**Search over pressure for a chosen lattice parameter a of YScAlN3 (Amm2)**

Target: a lattice parameter a of 4.4634 Å for YScAlN3 (Amm2), within 0.0030 Å. Calculations with r2SCAN in VASP 6.6.1 search over pressure. Only the settings 0, 4, 8 and 12 GPa are available for runs.

The first run, at 4 GPa, gives 4.5020 Å.

The value so far is too high. Since pressure usually shortens the lattice parameters, the next run uses 8 GPa, which gives 4.4822 Å.

The last two runs, joined by a straight line, point to about 11.8 GPa. 12 GPa is the closest available and gives 4.4615 Å.

This is within tolerance of the target, 4.4634 Å, and the search ends after three runs.